r2SCAN+D3(BJ) calculations in VASP locate the biaxial strain in the (0001) plane that gives GaBAsN (P-6m2) a phonon-limited electron mobility at 300 K in the strained plane of 2247.0 cm²/(V s), within 10.0 cm²/(V s). The mobility also draws on other calculations: HSE06 bands from VASP, and GGA electron–phonon couplings from Quantum ESPRESSO. We can run calculations only at -0.5, 0, +0.5 and +1 %.

A first calculation at 0 % returns 2206.1 cm²/(V s). With the value too low and only one run done, we test +1 % to find the direction. It returns 2289.9 cm²/(V s). A straight line through the last two runs reaches the target at about +0.49 %. The nearest available setting is +0.5 %, which gives 2244.3 cm²/(V s). This lies within the tolerance around the target of 2247.0 cm²/(V s), so the search stops after three runs.